Crystals of space group Cm screened by volume per atom

Of 13 crystals of space group Cm, one with a volume per atom of 11.7 Å³, within 0.7 Å³, is sought. Each candidate is calculated in turn with LDA in SIESTA 5.4.2.

Candidates and their known mean atomic mass:

| candidate | mean atomic mass (u) |
|---|---|
| NbWI2N2 | 93.09 |
| CaCu2SnSe3S | 69.36 |
| TaNbWMoAs8 | 96.09 |
| AlGa3O6 | 33.21 |
| NaLiSi2Ge2N6 | 26.28 |
| Si3Ge2SnC2 | 46.53 |
| TiWTe4 | 123.68 |
| GaIn5N6 | 60.66 |
| Cd6Te4SeS | 107.99 |
| In4SbAs3 | 100.73 |
| Al3InB2N6 | 25.12 |
| NbMoSn2Se3S5 | 68.62 |
| HfTa2NbC4 | 85.17 |

Trend for crystals of space group Cm from earlier results: higher mean atomic mass, mostly larger volume per atom. The candidates are chosen accordingly. For In4SbAs3, the first candidate, the volume per atom is 29.3 Å³. Above the target, so the choice moves to a lower mean atomic mass. Al3InB2N6 (25.12 u) gives 11.4 Å³. The target is 11.7 Å³, and this crystal meets it. Total: two runs.